At which strain along [010] under uniaxial stress does the mean nearest-neighbour distance of InI (Cmcm) come to 3.231 Å, within 0.002 Å? We answer this with calculations using PET-OMat-S+D3(BJ) in UPET 0.3.1. Runs are possible only at -1.6, -0.8, 0 and +0.8 %, and the search therefore stays within this set.

At -1.6 %, the first calculation yields 3.216 Å. So far the value is too low. We know that stretching a crystal usually moves its atoms apart. The next run therefore uses 0 % and returns 3.246 Å. A linear estimate from the last two runs places the target near -0.80 %. We run at -0.8 %, the closest setting available, and obtain 3.232 Å. With this result inside the tolerance around the target of 3.231 Å, the search concludes after three runs.

We collect every run from the steps above in the following table, in the order of execution.

\begin{tabular}{lr}
\hline
strain (\%) & mean nearest-neighbour distance (Å) \\
\hline
-1.6 & 3.216 \\
0 & 3.246 \\
-0.8 & 3.232 \\
\hline
\end{tabular}